The question is which of 11 films that contain carbon has a surface energy of 0.6 J/m², within 0.1 J/m². The surface energy is calculated with SevenNet-0 in SevenNet 0.13.0, one candidate at a time. Here are the mean nearest-neighbour distances of the candidates, taken from calculations done before:

| candidate | crystal structure | film | mean nearest-neighbour distance (Å) |
|---|---|---|---|
| HfTiC(11-20) | R3m | 4.7 Å | 2.07 |
| ZrNbC2(11-20) | R-3m | 9.6 Å | 2.18 |
| Ti2Mo2CN(100) | Imm2 | 6.3 Å | 2.03 |
| Si2GeSnC2(010) | Cm | 3.4 Å | 1.94 |
| HfC(001) | rock salt | 13.9 Å | 2.28 |
| Zr6CN5(100) | C2/m | 4.9 Å | 2.23 |
| CsCSN(100) | Pnma | 7.9 Å | 1.80 |
| KCaCO3F(11-20) | P-6m2 | 5.2 Å | 1.79 |
| ZrTiCN(110) | P4/mmm | 11.2 Å | 2.15 |
| TiC(001) | rock salt | 4.3 Å | 2.10 |
| LaC2(001) | I4/mmm | 13.1 Å | 1.71 |

What helps in picking candidates is that, for films that contain carbon, earlier results mostly pair a larger mean nearest-neighbour distance with a higher surface energy. First up is ZrNbC2(11-20), with a surface energy of 2.8 J/m². The result is above the target, so I moved to a crystal with a smaller mean nearest-neighbour distance, namely LaC2(001) (1.71 Å). That gives 0.7 J/m². So this crystal is the one, found after two runs.